The question is which strain along [001] under uniaxial stress gives Zr2HfTiO8 (I-42m) a uniaxial stress of −2.0 GPa, within 0.4 GPa. It was answered by calculations with PBE in VASP. Calculations are available only at the following settings: -1.6, -0.8, +0.8 and +1.6 %.

The first run, at +1.6 %, gives 3.7 GPa. The value so far is too high. Since more stretching needs more tensile stress, the next setting to try is +0.8 %, which gives 1.9 GPa. From the last two runs, a linear estimate places the target at about −0.93 %. At −0.8 %, the closest available setting, the result is −2.1 GPa. This is within the tolerance of the target, so the search stops here after three runs.

For reference, here are the runs from this entry in the order in which they were done.

| strain (%) | uniaxial stress (GPa) |
|---|---|
| 1.6 | 3.7 |
| 0.8 | 1.9 |
| −0.8 | −2.1 |